### Choosing the strain along [111] under uniaxial stress for a set volume per atom in CsRbCd2F6 (Fm-3m)

The question is which strain along [111] under uniaxial stress brings the volume per atom of CsRbCd2F6 (Fm-3m) to 18.56 Å³ within 0.01 Å³. It is answered by runs with PET-OMat-S in UPET. Runs are possible only at -2, -1, 0, +1 and +2 %.

The first run, at 0 %, gives 18.62 Å³.
So far the value is too high. It is known that stretching a crystal usually gives it more volume. This points to −1 % as the next setting. The result is 18.56 Å³.
With 18.56 Å³ at −1 %, the target of 18.56 Å³ is met.